At which share of S replaced by Se does the maximum zone-centre vibration frequency of YS (rock salt) reach 261 cm⁻¹, within 5 cm⁻¹? Calculations with PET-OMAD-S in UPET answer this. Each candidate setting must come from this list: 0, 25, 50, 75 and 100 %.

At 0 %, the calculation returns 301 cm⁻¹. No setting lies past the first one, and that first run gives a value that is too high. The search therefore turns to the remaining side and tries 25 %, which produces 278 cm⁻¹. A linear estimate from the last two results points to about 43 %. We run the closest setting, 50 %, and get 259 cm⁻¹. The value falls inside the tolerance around the target, which ends the search after three runs.